The aim is to find, among 12 crystals that contain silicon, a crystal whose formation energy is -1.314 eV/atom within 0.070 eV/atom. We use r2SCAN in VASP and calculate one candidate at a time.

From earlier calculations, the candidates have the following volumes per atom.

```
candidate           volume per atom (Å³)
Hf2SiGe (C2/m)                    18.061
Si4Sn3C (Pm)                      21.962
SiO2 (P3_221)                     12.658
SiGe5 (Imm2)                      22.292
Cu2HgSiO4 (Pmn2_1)                12.001
Si3Pb2 (C2/m)                     26.997
HfCoNiSi2 (I-4m2)                 13.158
ZrTiNb2Si8 (C222)                 14.886
MgIr2Si (Heusler)                 13.371
Si2Sn (P-3m1)                     24.330
Si4GeSn (P3m1)                    22.753
ZrSi (rock salt)                  19.717
```

Earlier work on crystals that contain silicon shows that their formation energies mostly grow with their volumes per atom, so the volume per atom of a candidate is a fair guide to its formation energy. For HfCoNiSi2, the first candidate, the formation energy is -0.717 eV/atom. Too high, so we pick a smaller volume per atom. For Cu2HgSiO4, with 12.001 Å³, we get -1.344 eV/atom. The search ends here, since this crystal is the one sought.